# Selecting one of the crystals that contain indium by its elastic constant C44

The search looks among 10 crystals that contain indium for one with an elastic constant C44 of 58.48 GPa, to within 1.00 GPa. Candidates are calculated one after the other with PET-OMAD-S in UPET 0.3.1. The candidates and their volume per atom, as found in earlier calculations, are as follows.

| candidate | volume per atom (Å³) |
|---|---|
| Sc2AlIn2N5 (R3m) | 11.140 |
| In5Sb3As2 (I-4m2) | 31.985 |
| GaIn5As6 (P31m) | 27.269 |
| Ga3In2N5 (R3m) | 13.004 |
| In4SbAs3 (P3m1) | 29.798 |
| AlIn2SbAs2 (I-4m2) | 28.242 |
| InCuAg2 (P3m1) | 16.877 |
| In4SbAsP2 (I-42m) | 28.201 |
| In3Pd2 (P-3m1) | 19.628 |
| In2AsP (P-4m2) | 26.777 |

Earlier results for crystals that contain indium show that those with a larger volume per atom mostly have a lower elastic constant C44. This guides the choice of the next candidate.

First, In3Pd2 is calculated. Its elastic constant C44 is 35.05 GPa. Too low, so Ga3In2N5 is tried next, with a smaller volume per atom of 13.004 Å³. Its result is 58.27 GPa. This crystal is the one that was looked for, so the search ends after two runs.